Among 12 films with (010) faces that contain nickel, which has a net spin moment per atom of 2.228 μB? We accept a deviation of 0.070 μB. The net spin moment per atom comes from r2SCAN calculations in the unnamed plane-wave code, one candidate at a time. PBEsol was used for the relaxation that preceded these calculations. We already know the densities of states near the Fermi level from earlier calculations. They are:

| candidate | crystal structure | film | DOS within 0.2 eV of the Fermi level (states/eV per atom) |
|---|---|---|---|
| Fe3Co2Ni5B10(010) | – | 7 Å, Co at the surface | 0.44 |
| FeNi3B4(010) | Amm2 | 7.1 Å | 0.35 |
| MnFe2Ni3B3(010) | – | 8 Å, Mn at the surface | 0.41 |
| Fe2Ni(010) | Immm | 5.1 Å | 0.98 |
| Fe2CoNi3B3(010) | – | 8 Å, Co at the surface | 0.48 |
| FeNiB2(010) | – | 7 Å, Fe at the surface | 0.39 |
| FeCoNi(010) | Imm2 | 8.8 Å | 0.90 |
| Fe2Ni3PdB3(010) | – | 8 Å, Pd at the surface | 0.51 |
| Fe3CoNiPd(010) | Cm | 7.2 Å | 0.76 |
| Fe3NiSi2(010) | Amm2 | 7.8 Å | 0.53 |
| FeNiB(010) | Ima2 | 5.0 Å | 0.56 |
| Mn2CoNiP2(010) | P2_1/m | 6.8 Å | 0.48 |

A guide for films with (010) faces that contain nickel: when the density of states near the Fermi level is higher, the net spin moment per atom is mostly larger. Earlier results show this.

The first candidate is Fe2Ni3PdB3(010). Its net spin moment per atom comes out as 0.585 μB.

This lies below the target. We move to a higher density of states near the Fermi level and pick FeCoNi(010) (0.90 states/eV per atom). It gives 1.832 μB.

That is too low. So we take a crystal with a higher density of states near the Fermi level: Fe2Ni(010), at 0.98 states/eV per atom. It gives 2.257 μB.

That matches the target of 2.228 μB. The search ends here.